### Share of Sc replaced by Hf as a means to set the distance to the site's neighbours of ScAl2 (cubic Laves)

The question is at which share of Sc replaced by Hf the distance to the site's neighbours of ScAl2 (cubic Laves) reaches 3.149 Å, within 0.001 Å. Calculations with r2SCAN+D3(BJ) in the unnamed plane-wave code answer it. Values can be obtained at 0, 6.25, 12.5 and 25 %, but not in between.

The first setting is 6.25 %. It gives 3.129 Å.

The value is too low. The direction is not yet known. A second run at 12.5 % gives 3.127 Å.

Moving this way made the value worse. So 0 %, on the other side, is tried next. It gives 3.150 Å.

That is within the tolerance, so no further run is needed.

Between the runs, an interpolation gives 0.30 % as the setting for exactly 3.149 Å.